Goal: find the strain along [001] under uniaxial stress at which Mo (bcc) has a volume per atom of 16.066 Å³, give or take 0.020 Å³. Method: spline MEAM in LAMMPS 22 Jul 2025. Calculations were possible at -2.4, -1.2, 0, +1.2 and +2.4 %, and at no other settings.

Run 1 at 0 % comes out at 15.889 Å³. The value so far is too low. Since stretching a crystal usually gives it more volume, the next run goes to +1.2 %, which gives 15.982 Å³.

Drawing a straight line through the last two results puts the target near +2.3 %. I ran the nearest setting, +2.4 %, and got 16.072 Å³. That is within the tolerance, so the search stops here.